Among 13 crystals that contain carbon, a crystal with a formation energy of -0.601 eV/atom (tolerance 0.050 eV/atom) is sought. Each candidate is calculated separately with PBEsol in GPAW 26.7.0.

Earlier calculations give the following values of volume per atom for the candidates.

| candidate | volume per atom (Å³) |
|---|---|
| Ta2VC3 (Immm) | 10.35 |
| Si3SnPbC3 (P3m1) | 15.78 |
| Si2Sn3C3 (Pm) | 16.86 |
| HfSiC2 (P-4m2) | 13.02 |
| Na2Mg2CS (P4mm) | 17.94 |
| CaAl2C2 (P2/m) | 14.50 |
| TiGeSnC (P3m1) | 18.17 |
| Zr2SiC (R-3m) | 15.73 |
| HfTaSnC (P3m1) | 19.04 |
| GeSnPbC (R3m) | 23.36 |
| SiSn2C (P-4m2) | 21.02 |
| TiTa2VC4 (Pmmm) | 10.27 |
| Lu3InC (Pm-3m) | 20.96 |

Selection rule, valid for crystals that contain carbon: a larger volume per atom mostly indicates a higher formation energy, according to earlier results.

Starting with SiSn2C, the calculation yields a formation energy of 0.657 eV/atom. Above target. Selecting a smaller volume per atom: HfSiC2, volume per atom 13.02 Å³, result 0.051 eV/atom. The value is too high. TiTa2VC4, with its smaller volume per atom of 10.27 Å³, is calculated next and yields -0.692 eV/atom. The two most recent results, on a straight line, reach the target at a volume per atom of approximately 10.61 Å³. Calculated next: Ta2VC3 (10.35 Å³), with -0.578 eV/atom. This is the crystal that was looked for. No further candidates are examined.